For Hf2TeSe2S (single layer), the share of Hf replaced by Zr that gives a lattice parameter b of 6.52 Å, within 0.01 Å, is sought here with rev-vdW-DF2 in CP2K 2026.2. Calculations can be carried out only at the following settings: 0, 25, 50, 75 and 100 %.

Starting at 100 %, the result is 6.58 Å. With the first run at the end of the available range and its result too high, all remaining candidates lie on one side. 75 % is tried next and gives 6.57 Å. This moved toward the target without reaching it, so 50 % is tried next and gives 6.56 Å. Right direction, but not far enough yet. At 0 %, further along, the result is 6.52 Å. This is within the tolerance of the target, and the search ends.

All runs described above are listed below in the order in which they were made.

| share replaced (%) | b (Å) |
|---|---|
| 100 | 6.58 |
| 75 | 6.57 |
| 50 | 6.56 |
| 0 | 6.52 |